Among 12 crystals that contain cobalt, which one has a density of 13.013 g/cm³, within 0.200 g/cm³? To answer this, we calculate the density with PBEsol in VASP 6.6.1, one candidate after another.

Each candidate is listed with its mean atomic mass, which is known beforehand.

| candidate | structure | mean atomic mass (u) |
|---|---|---|
| Co2NiPt | R3m | 92.9 |
| Al2Co3GeO8 | Imm2 | 30.8 |
| Co3Ni3N2 | P312 | 47.6 |
| Ta5NbCo2S12 | P321 | 75.0 |
| CoNi4Si10 | I4/mmm | 38.3 |
| CoO | rock salt | 37.5 |
| Co2NiIrGe4 | P4/mmm | 82.4 |
| CoNiPd2 | Pmm2 | 82.6 |
| Al4CoNi3 | Pm | 42.9 |
| AlFeCoNi | P4mm | 50.1 |
| CoPtSi2 | P2_1 | 77.5 |
| BaHfCoO4 | I4mm | 62.7 |

Earlier results for crystals that contain cobalt show a pattern. Those with a higher mean atomic mass mostly have a higher density. This guides the choice of candidates.

A first calculation, for AlFeCoNi, gives a density of 7.348 g/cm³. The value is too low. A higher mean atomic mass is called for, so CoNiPd2 comes next (82.6 u). The result is 10.839 g/cm³. Too low. We move to a higher mean atomic mass and select Co2NiPt, with 92.9 u. There the value is 12.998 g/cm³. The search is complete after three runs. This is the crystal sought.